We want to know at which strain along [010] under uniaxial stress the density of HfSiSn2O8 (Cmm2) comes to 7.234 g/cm³, allowing 0.007 g/cm³ either way. PBEsol calculations in VASP 6.6.1 will tell us. Keep in mind that runs exist for -2.25, -1.5, -0.75 and 0 % only.

The first run, at 0 %, gives 7.145 g/cm³.
The current value is too low. We know that stretching a crystal usually lowers its density. That points to -0.75 % as the next setting, and it gives 7.189 g/cm³.
Fitting a straight line through the last two runs gives about -1.52 % for the target. The next run is therefore at -1.5 %, the nearest available setting, and gives 7.232 g/cm³.
That meets the target of 7.234 g/cm³ within the tolerance, and the search ends.